Search over biaxial strain in the (001) plane for a set band gap of SiGe3Sn2N8 (Pm)

The question is which biaxial strain in the (001) plane brings the band gap of SiGe3Sn2N8 (Pm) to 1.117 eV, within 0.010 eV. Calculations with PBE in SIESTA answer it. The available settings are -1, 0, +1 and +2 %. No others can be run.

Starting at 0 % yields 1.185 eV. The result lies above the target. With one point, the trend is unknown. The next run, at +2 %, gives 1.032 eV. Fitting a straight line to the last two points puts the target at about +0.9 %. The run at +1 %, the nearest option, gives 1.119 eV. This matches the target within the tolerance. The search ends here.